Selecting one of the crystals that contain rubidium by its volume per atom

With PET-OMAD-S in UPET, 8 crystals that contain rubidium are calculated one at a time until a volume per atom within 0.700 Å³ of 27.727 Å³ is found. The mean atomic mass of each candidate is already known and is listed below.

```
candidate   structure  mean atomic mass (u)
RbBrO3            R3m                 42.67
Rb3AgBr4        Pm-3m                 85.49
Rb2TlSbCl6      Fm-3m                 70.98
Cs3RbH4         Pm-3m                 61.03
CsRb3H4         Pm-3m                 49.17
RbMo3Te3       P6_3/m                108.02
RbW2O6          Fd-3m                 61.02
RbAlH4          I-4m2                 19.41
```

The choice is guided by earlier results for crystals that contain rubidium: in most of them, a higher mean atomic mass is accompanied by a larger volume per atom.

The calculation of RbAlH4, as first candidate, yields 16.537 Å³. Too low. Moving to a higher mean atomic mass, the search takes RbW2O6, whose mean atomic mass is 61.02 u, and obtains 15.309 Å³. For RbW2O6 the value moved in the wrong direction. The mean atomic mass is thus not the only factor, and further candidates are calculated. Since the value lies below the target, RbMo3Te3 is chosen for its higher mean atomic mass of 108.02 u. Its result is 27.262 Å³. That identifies the crystal in question, and the search stops here.